### Tuning the volume per atom of PaBa2YO6 (Fm-3m) by pressure

At which pressure does the volume per atom of PaBa2YO6 (Fm-3m) reach 15.59 Å³, within 0.05 Å³? Calculations with PBEsol in the unnamed plane-wave code answer this. No settings other than 0, 2.5, 5 and 10 GPa are available for runs.

The first run, at 0 GPa, gives 16.70 Å³. The value so far is too high. Since pressure lowers the volume per atom, the next run uses 5 GPa, which gives 16.11 Å³.

The last two runs, joined by a straight line, put the target at about 9.4 GPa. The run at 10 GPa, nearest available, gives 15.61 Å³. The result is within the tolerance, and the search stops.